This search concerns YP (rock salt) and its mean nearest-neighbour distance. The target is 2.8070 Å, with a tolerance of 0.0008 Å. The setting to vary is the thickness of a film with (001) faces, and the runs use r2SCAN in the unnamed code. The available settings are limited to 8.4, 11.2, 14 and 16.8 Å.

The first run is at 11.2 Å. It gives 2.8013 Å. The value so far is too low. The direction of change is not yet known. A run at 8.4 Å is made to find it. It gives 2.7973 Å.

That step led away from the target. The next setting, 16.8 Å, lies on the other side. It yields 2.8125 Å. Since the target lies between the results at 11.2 Å and 16.8 Å, the search moves to 14 Å. This gives 2.8069 Å. The result falls inside the tolerance. The search is complete.

The table below lists all runs described above, in the order in which they were made.

\begin{tabular}{lr}
\hline
thickness (Å) & mean nearest-neighbour distance (Å) \\
\hline
11.2 & 2.8013 \\
8.4 & 2.7973 \\
16.8 & 2.8125 \\
14 & 2.8069 \\
\hline
\end{tabular}